Which of the crystals with the fluorite structure has the wanted lattice parameter a

We search 11 crystals with the fluorite structure for one with a lattice parameter a of 5.028 Å, within 0.080 Å. One candidate at a time is calculated with r2SCAN in VASP 6.6.1.

Below, the candidates are listed together with their mean atomic mass, which is known beforehand.

```
candidate  mean atomic mass (u)
CuO2                      31.85
SiGe2                     57.78
CrO2                      28.00
AuSb2                    146.83
AlCu2                     51.36
NbP2                      51.62
GaCd2                     98.18
PtSb2                    146.20
SiSn2                     88.50
CoSi2                     38.37
PtSn2                    144.17
```

To decide which candidate to try, we use what is known about crystals with the fluorite structure. Earlier results show that those with a higher mean atomic mass mostly have a larger lattice parameter a. We start with SiGe2, which gives 6.152 Å. This is too high, so the next candidate should have a lower mean atomic mass. We take CrO2, whose mean atomic mass is 28.00 u. It gives 4.678 Å. From the last two results, a straight line points to a mean atomic mass near 35.07 u. CuO2 is nearest among those left, with 31.85 u, and gives 4.812 Å. The value is short of the target, so a crystal with a higher mean atomic mass comes next. For CoSi2, with 38.37 u, the result is 5.314 Å. The search ends here without a match. From the results so far and the rule that guided the search, the wanted crystal should have a mean atomic mass between 31.85 u and 38.37 u. None of the untried candidates falls in that range. The closest result was that of CuO2, at 4.812 Å.